### Finding the strain along [001] under uniaxial stress that gives Zr2CN (P4/mmm) a target maximum zone-centre phonon frequency without LO shift

We look for the strain along [001] under uniaxial stress that brings the maximum zone-centre phonon frequency without LO shift of Zr2CN (P4/mmm) to 454.5 cm⁻¹, with a tolerance of 4.0 cm⁻¹. Each run uses MACE-MPA-0 in MACE 0.3.16. You can run the calculation only at -3, -1.5, 0, +1.5 and +3 %.

You start at 0 % and obtain 423.2 cm⁻¹. Too low, and with only one point you cannot tell the direction. The next run, at +1.5 %, gives 406.2 cm⁻¹.

The last two runs, joined by a straight line, suggest about -2.8 %. The closest available choice is -3 %, and it yields 487.2 cm⁻¹. From a linear estimate, the target lies at about -1.2 %. You run the nearest setting, -1.5 %, which gives 452.3 cm⁻¹. That meets the target within the tolerance. The search ends here, after four runs.